**Control of the strain normal to the plane of Th2BrN2Cl (P2_1/m) by the biaxial strain in the (001) plane**

Calculations with r2SCAN in the unnamed plane-wave code locate the biaxial strain in the (001) plane at which the strain normal to the plane of Th2BrN2Cl (P2_1/m) comes to −1.72 %, accepting a deviation of 0.20 %. We compute this quantity only at -3, -1.5, +1.5 and +3 %.

A first calculation at +1.5 % gives −0.86 %.

So far the value is too high. The known trend that a crystal that is stretched in a plane usually gets thinner across it points toward +3 %, and the run there produces −1.63 %. The result meets the tolerance, and no further runs are needed.